The aim is to find, among 8 chlorine-doped crystals that contain nitrogen, a crystal whose change in volume per atom is -1.256 % within 0.040 %. Each candidate is calculated in turn with SevenNet-0 in SevenNet. The following values of distance to the site's neighbours for the candidates come from earlier calculations.

| candidate | crystal structure | defect | mean distance to neighbours (Å) |
|---|---|---|---|
| ZrHf2NbN4 | Cmmm | Cl-doped, cell of 32 atoms | 2.49 |
| Hf3TiC2N2 | P4mm | Cl-doped, cell of 32 atoms | 2.47 |
| NbNO | P2_1/c | Cl-doped, cell of 24 atoms | 2.41 |
| Zr3CN2 | P-6m2 | Cl-doped, cell of 36 atoms | 2.52 |
| Si2N2O | Cmc2_1 | Cl-doped, cell of 30 atoms | 2.19 |
| Ti4CN3 | R-3m | Cl-doped, cell of 32 atoms | 2.32 |
| Ca6Pb2SeN | Fm-3m | Cl-doped, cell of 40 atoms | 2.79 |
| Zr6CN3 | R3 | Cl-doped, cell of 40 atoms | 2.51 |

The choice rests on earlier results for chlorine-doped crystals that contain nitrogen, in which a larger distance to the site's neighbours mostly comes with a smaller change in volume per atom.

The first candidate is Cl-doped Zr3CN2, and its change in volume per atom comes out as 1.829 %. That lies above the target. Choosing a larger distance to the site's neighbours leads to Cl-doped Ca6Pb2SeN, at 2.79 Å, which gives -1.231 %. This crystal meets the target within the tolerance, which ends the search.